**On the strain along [0001] under uniaxial stress required for a prescribed density of Li2HfWO6 (R3)**

For Li2HfWO6 (R3), the strain along [0001] under uniaxial stress is sought at which the density comes to 7.20 g/cm³, with a tolerance of 0.01 g/cm³. The runs are SevenNet-0 calculations performed in SevenNet. The available runs are restricted to -4.5, -3, -1.5 and 0 %, and no intermediate settings can be computed.

At 0 %, the first calculation yields 7.09 g/cm³.

The current value is too low. It is known that stretching a crystal usually lowers its density. The search therefore moves to -3 %, which yields 7.16 g/cm³.

The straight line through the two most recent results meets the target at roughly -4.7 %. At -4.5 %, the nearest setting that can be used, the calculation gives 7.20 g/cm³.

With this result inside the tolerance, the search ends.